Calculations with PBE in Quantum ESPRESSO are used to determine the biaxial strain in the (0001) plane at which Si2GeC (P3m1) has an in-plane stress of 6.3 GPa, within 0.5 GPa. Calculations are available only at -3, -1.5, +1.5 and +3 %, so the question can be answered only for these settings.

A first calculation is made at −3 % and gives −4.7 GPa. It is known that more stretching needs more tensile stress. With the current value too low, the search therefore continues at −1.5 %, where the result is −3.5 GPa.

The last step moved in the right direction but not far enough. A run further on, at +3 %, gives 6.1 GPa. In total three runs were needed, as this result falls within the tolerance.